The question is which of 9 crystals that contain cadmium has an effective electron mass of 0.700 mₑ, within 0.010 mₑ. It is answered by calculating the effective electron mass of the candidates one by one, with PBEsol+D3(BJ) in SIESTA 5.4.2.

From earlier calculations, the band gap is already available for every candidate. These values are shown below.

```json
[
  {"candidate": "Zn6Cd2SeS7 (Cm)", "band gap (eV)": 1.7},
  {"candidate": "NaCdF3 (cubic perovskite)", "band gap (eV)": 2.6},
  {"candidate": "Zn2CdHgS4 (P3m1)", "band gap (eV)": 0.8},
  {"candidate": "Mg6Cd2SeS7 (Cm)", "band gap (eV)": 2.4},
  {"candidate": "ZnCdAsI (P3m1)", "band gap (eV)": 0.4},
  {"candidate": "MgCdS2O8 (Amm2)", "band gap (eV)": 3.9},
  {"candidate": "CdPbTe2 (P3m1)", "band gap (eV)": 0.6},
  {"candidate": "CsCdCO3F (P-6m2)", "band gap (eV)": 1.6},
  {"candidate": "ZnCdC2O6 (R-3)", "band gap (eV)": 3.4}
]
```

Earlier results for crystals that contain cadmium show that those with a larger band gap mostly have a larger effective electron mass. This is used to guide the choice of the next candidate.

A value of 0.380 mₑ is obtained for CsCdCO3F, the first candidate. A larger band gap should bring the value up, so ZnCdC2O6 is chosen, with 3.4 eV. Its result is 0.698 mₑ. This crystal is therefore the one that was looked for, and the search is complete.